### Thickness of a film with (11-20) faces as a control on the surface energy of Si3C (P3m1)

Using PBEsol in Quantum ESPRESSO, the thickness of a film with (11-20) faces is varied until the surface energy of Si3C (P3m1) lies within 0.02 J/m² of 0.80 J/m². Runs are possible at 5.1, 6.7, 8.4 and 10.1 Å only, so the answer has to be one of these settings.

The search begins at 8.4 Å, with a result of 0.73 J/m². A second run at 5.1 Å is needed, because the value is too low and one point alone does not show the direction. It gives 1.05 J/m². The target lies between the results at 5.1 Å and 8.4 Å, so the next run is at 6.7 Å, between them. It gives 0.80 J/m². With this value inside the tolerance, the search stops after three runs.

For reference, each run described above appears in the following table, in order of execution.

\begin{tabular}{lr}
\hline
thickness (Å) & surface energy (J/m²) \\
\hline
8.4 & 0.73 \\
5.1 & 1.05 \\
6.7 & 0.80 \\
\hline
\end{tabular}